We want to find the share of Hg replaced by Be at which the Debye temperature of HgTe (zinc blende) reaches 316 K, within 10 K. To answer this, we run calculations with PET-OMAD-S in UPET 0.3.1. We can only run the calculations at 0, 25, 75 and 100 %.

We begin with a run at 75 %, which gives 235 K. The result falls short of the target. To find the direction, we need a second run, and at 0 % it gives 109 K. We are moving away from the target, so the next run uses 100 %, on the other side, and gives 322 K. This lies within the tolerance of the target, so the search ends after three runs.

To keep track of the steps, the table below sets out every run in the order in which it happens.

```
share replaced (%)  elastic Debye temperature (K)
75                                            235
0                                             109
100                                           322
```